The mean nearest-neighbour distance of CdTe (zinc blende) should reach 2.833 Å, within 0.001 Å. The biaxial strain in the (001) plane needed for this is found by PBEsol calculations in VASP. Calculations are available only at 0, +1.2, +2.4 and +3.6 %.

At 0 %, the first run yields 2.812 Å.

As the value is too low and stretching a crystal usually moves its atoms apart, the next run uses +1.2 %. The result is 2.819 Å.

A linear estimate from the last two runs gives about +3.6 %. The closest setting available is +3.6 %, which yields 2.834 Å.

This lies within the tolerance, and the search is complete.